A screen of rhodium-doped crystals by change in volume per atom

The target is a change in volume per atom of 1.330 %, within 0.060 %. There are 10 rhodium-doped crystals to choose from. Candidates are calculated one by one, using r2SCAN in the unnamed plane-wave code. The table below shows the distance to the site's neighbours for each candidate. These values come from earlier calculations.

| candidate | crystal structure | defect | mean distance to neighbours (Å) |
|---|---|---|---|
| ZrO2 | P4_2/nmc | Rh-doped, cell of 48 atoms | 1.983 |
| CoSn2 | I4/mcm | Rh-doped, cell of 24 atoms | 2.771 |
| Ge | diamond | Rh-doped, cell of 32 atoms | 2.377 |
| TiO2 | P4_2/mnm | Rh-doped, cell of 48 atoms | 1.985 |
| GeO2 | P4_2/mnm | Rh-doped, cell of 48 atoms | 1.956 |
| ZnTe | zinc blende | Rh-doped, cell of 32 atoms | 2.642 |
| LiLa2FeO6 | R-3 | Rh-doped, cell of 40 atoms | 1.939 |
| VO2 | P4_2/mnm | Rh-doped, cell of 24 atoms | 2.015 |
| Si3N4 | P6_3/m | Rh-doped, cell of 42 atoms | 1.954 |
| RuSi | P2_13 | Rh-doped, cell of 32 atoms | 2.698 |

For rhodium-doped crystals, earlier results link two properties. When the distance to the site's neighbours is larger, the change in volume per atom is mostly smaller. The search follows this trend. The search begins with Rh-doped ZnTe. The change in volume per atom is −0.091 %. This lies below the target. A smaller distance to the site's neighbours should help. Rh-doped GeO2 is taken next, with a distance to the site's neighbours of 1.956 Å. The result is 0.824 %. Too low. The next candidate needs a smaller distance to the site's neighbours. That is Rh-doped LiLa2FeO6, at 1.939 Å. Its result is 1.727 %. The result is above the target. A crystal with a larger distance to the site's neighbours is needed. Rh-doped Si3N4 has a distance to the site's neighbours of 1.954 Å, and it gives 1.366 %. The search ends here. This crystal is the one sought.